The search concerns which of 10 crystals that contain gallium has a minimum optical phonon frequency of 67.4 cm⁻¹ to within 3.0 cm⁻¹. Candidates are evaluated one by one using r2SCAN in the unnamed code. For every candidate, the mean atomic mass is already available and is listed below.

```
candidate     structure  mean atomic mass (u)
AlGa2AsP2          Imm2                    51
GaInSbN             R3m                    80
Al2Ga3Sb5           R3m                    87
AlGaCu2Se2S2         C2                    56
Li2GaInS4           I-4                    41
Be2GaCuS4         I-42m                    35
Al3GaInSb5          R3m                    87
AlGaIn2As4        P-4m2                    78
Mg2GaCuSe4        I-42m                    62
LiGaMo2O8           P-1                    33
```

Earlier results for crystals that contain gallium show that a higher mean atomic mass mostly goes with a lower minimum optical phonon frequency, and this trend is used to guide the choice of candidates.

The first candidate, Be2GaCuS4, yields a minimum optical phonon frequency of 125.8 cm⁻¹. A higher mean atomic mass is sought next because the value is too high, and AlGaIn2As4, with a mean atomic mass of 78 u, gives 53.0 cm⁻¹. Since this result is too low, a crystal with a lower mean atomic mass is selected next: Mg2GaCuSe4, with 62 u, which gives 68.0 cm⁻¹. With this value, the target of 67.4 cm⁻¹ is reached, and this crystal was taken as the answer after three runs.